Calculations with PET-MAD-S 1.6 in UPET are used to find the biaxial strain in the (10-10) plane at which Ge (P6_3/mmc) has a maximum zone-centre phonon frequency without LO shift of 289 cm⁻¹, within 2 cm⁻¹. Runs are available only at the following settings: -3, -1.5, 0, +1.5 and +3 %.

A first calculation at -3 % gives 308 cm⁻¹. With the first run at an end of the range and its value too high, only one direction is left to explore. The workflow continues with -1.5 %: 298 cm⁻¹. Drawing a straight line through the last two results puts the target near -0.1 %. The next run uses 0 % and gives 289 cm⁻¹. With this result inside the tolerance, the workflow finishes after three runs.